Which of 9 crystals of space group R3m that contain sulfur has a band gap of 2.0 eV, within 0.1 eV? The search answers this by calculating one candidate at a time with PBE in SIESTA 5.4.2. The structures used here come from an earlier relaxation with PBEsol. The mean atomic mass is known for all candidates. The table lists it.

```
candidate,mean atomic mass (u)
SnPbTeS,121
MgCdS2,50
CrAgS2,56
Zn5TeSe2S2,68
Cd3PbS4,84
ZrHf2V2S10,58
MnPbTeS,105
Zn3PbS4,66
Hg3PbS4,117
```

The choice of candidates is guided by earlier results. For crystals of space group R3m that contain sulfur, those with a higher mean atomic mass mostly have a smaller band gap.

SnPbTeS is calculated first. It gives 0.4 eV.

Too low a value calls for a lower mean atomic mass. The next candidate is CrAgS2, at 56 u. The result is 0.7 eV.

The result is too low. So the search turns to a lower mean atomic mass. The choice is MgCdS2, at 50 u. Its result is 2.0 eV.

This is within the tolerance. This crystal is the one sought.